Selection of a crystal with a specified change in volume per atom from point defects in crystals that contain arsenic

Among 11 point defects in crystals that contain arsenic, one with a change in volume per atom of 0.4 %, within 0.1 %, was sought. The change in volume per atom was calculated for one candidate at a time with VASP at the r2SCAN level.

The distance to the site's neighbours of each candidate is known from earlier calculations and is listed below.

| candidate | crystal structure | defect | mean distance to neighbours (Å) |
|---|---|---|---|
| Ga3In2Sb2As3 | R3m | Ge-doped, cell of 30 atoms | 2.548 |
| Ga3In2SbAs4 | R3m | 25% Cd | 2.641 |
| Ga2InSb2As | P3m1 | Te-doped, cell of 24 atoms | 2.846 |
| CdAs2 | I4_122 | Cu-doped, cell of 24 atoms | 2.492 |
| MgSnAsP | I2_12_12_1 | Ga-doped, cell of 32 atoms | 2.427 |
| Al5As4P | R3m | In-doped, cell of 30 atoms | 2.600 |
| ZnSnAs2 | I-42d | 12.5% S | 2.549 |
| GaIn5As4P2 | Cm | Zn-doped, cell of 24 atoms | 2.430 |
| AlGa4As5 | I-4 | Sn-doped, cell of 30 atoms | 2.576 |
| Al2In2Sb3As | Pmm2 | 12.5% Ti | 2.735 |
| AlIn3AsP3 | P3m1 | 16.7% Si | 2.590 |

The selection is guided by earlier results for point defects in crystals that contain arsenic, in which a larger distance to the site's neighbours mostly went with a larger change in volume per atom. For AlIn3AsP3 with 16.7% Si, calculated first, the result was 0.9 %. Since the last result was too high, a candidate with a smaller distance to the site's neighbours was taken. For ZnSnAs2 with 12.5% S (2.549 Å), 0.4 % was obtained. This crystal is therefore the one that was sought, and the search is ended.